For Sc5In2N7 (R-3m), the minimum direct gap depends on the biaxial strain in the (0001) plane. Runs with PBE in VASP find the biaxial strain in the (0001) plane that gives 1.502 eV, within 0.008 eV. The choice of setting is limited to 0, +0.75, +1.5 and +2.25 %.

The search starts at +2.25 %. The result is 1.665 eV.

Run 1 was at an end of the available range. The value was too high. The search continues on the one remaining side. Setting +0.75 % gives 1.562 eV.

The last two runs define a straight line. It meets the target near -0.12 %. The closest setting is 0 %, which gives 1.507 eV.

This matches 1.502 eV within the tolerance. The search stops after three runs.